**Effect of biaxial strain in the (001) plane on the minimum direct gap of AlGa2As3 (Imm2)**

Calculations with PBEsol in VASP were run to find the biaxial strain in the (001) plane that brings the minimum direct gap of AlGa2As3 (Imm2) to 0.74 eV, within 0.02 eV. At present, runs can be set up at -2, -1, 0, +1 and +2 % only.

The first run, at 0 %, gives 0.89 eV. One run leaves the direction open, and the value is too high. The second run, at +2 %, gives 0.61 eV. According to a straight line through the last two runs, about +1.1 % should meet the target. The run at +1 %, the closest setting, gives 0.75 eV. With this, the search is complete after three runs.